The search covers 11 crystals that contain fluorine. For each candidate, ABINIT 10.8.3 calculates the minimum direct gap with G0W0@LDA. The target is 10.21 eV, with a tolerance of 0.30 eV. The crystal structures were relaxed beforehand with PBEsol.

Each candidate's mean atomic mass is available before the search starts. The values are as follows.

| candidate | structure | mean atomic mass (u) |
|---|---|---|
| CaF2 | fluorite | 26.02 |
| CsF | CsCl type | 75.95 |
| HfNF | half-Heusler | 70.50 |
| NaF | rock salt | 20.99 |
| KF | rock salt | 29.05 |
| MgF2 | fluorite | 20.77 |
| KMgF3 | cubic perovskite | 24.08 |
| AlF3 | ReO3 type | 20.99 |
| ScAgF4 | P4/mmm | 38.14 |
| BaF2 | fluorite | 58.44 |
| PbClF | P4/nmm | 87.22 |

The choice of candidates is guided by earlier results for crystals that contain fluorine. In these, the minimum direct gap is mostly smaller when the mean atomic mass is higher.

1. Candidate one is CsF. It yields 9.16 eV.
2. Since the value is too low, the next crystal needs a lower mean atomic mass. HfNF has a mean atomic mass of 70.50 u. Its calculated value is 5.67 eV.
3. HfNF breaks the expected tendency. Its result is further from the target than before. The mean atomic mass is therefore not the only factor. Since the value is too low, the next crystal needs a lower mean atomic mass. KF has a mean atomic mass of 29.05 u. Its calculated value is 10.20 eV.

The target of 10.21 eV is met by this crystal. The search stops after three runs.